Using SCAN in VASP, we search for the strain along [001] under uniaxial stress at which PbGeO3 (cubic perovskite) has a volume per atom of 11.22 Å³, to within 0.01 Å³. Calculations are available only at -2, -1, 0, +1 and +2 %.

The calculation at −2 %, the starting point, gives 11.18 Å³. The value so far is too low. Since stretching a crystal usually gives it more volume, the next run used −1 %, which gave 11.22 Å³. This result lies within the tolerance, which ends the search after two runs.